Which of 10 films with (010) faces has an ionisation energy of 5.5 eV, within 0.1 eV? We answer this by calculating candidates one by one with r2SCAN in VASP 6.6.1. The crystal structures had been relaxed beforehand with LDA. Earlier calculations give the band gap for every candidate, as listed in the following table.

| candidate | crystal structure | film | band gap (eV) |
|---|---|---|---|
| CdSb(010) | Pbca | 8.2 Å | 0.885 |
| Si2GeN4(010) | P2_1/m | 7.4 Å | 1.293 |
| GeSnS2(010) | Cm | 3.9 Å | 1.363 |
| Ge5Te4S(010) | Cm | 8.1 Å | 0.736 |
| BiSeI(010) | Pnma | 8.4 Å | 2.001 |
| Ta2O5(010) | Cmmm | 12.9 Å | 1.363 |
| AlGa4As5(010) | Cm | 4.0 Å | 1.887 |
| Sb4Te3S3(010) | C2/m | 8.1 Å | 0.999 |
| Sc2AlIn3N6(010) | C2/m | 9.5 Å | 0.880 |
| MgZn2TeS2(010) | – | 12 Å, Te at the surface | 1.698 |

The choice is guided by a trend seen in earlier results for films with (010) faces: a larger band gap mostly comes with a higher ionisation energy.

1. The first candidate is MgZn2TeS2(010), and its ionisation energy comes out as 4.7 eV.
2. The value lies below the target, so the next candidate should have a larger band gap. We choose BiSeI(010) (2.001 eV) and obtain 6.1 eV.
3. Following a straight line through the previous two results leads to a band gap of about 1.871 eV, so the next candidate is AlGa4As5(010), at 1.887 eV. It gives 5.5 eV.

The result agrees with 5.5 eV within the tolerance, so this is the crystal that was sought.